For AlInO3 (R3c), we look for the biaxial strain in the (0001) plane at which the band gap equals 2.24 eV within 0.01 eV. Each run uses PBEsol in Quantum ESPRESSO. The calculations cover only the settings -1.6, -0.8, 0, +0.8 and +1.6 %.

At -1.6 %, the starting point, the calculation yields 2.52 eV. An extreme setting starts the search, and its result exceeds the target. This leaves candidates on one side only. Among them, -0.8 % comes next and gives 2.47 eV.

Still short of the target after a step in the right direction, we go on to 0 % and obtain 2.40 eV. Drawing a straight line through the last two results, we expect the target at about +1.83 %. The nearest setting we can use is +1.6 %, which yields 2.24 eV. With this value inside the tolerance, the search stops. It takes four runs in all.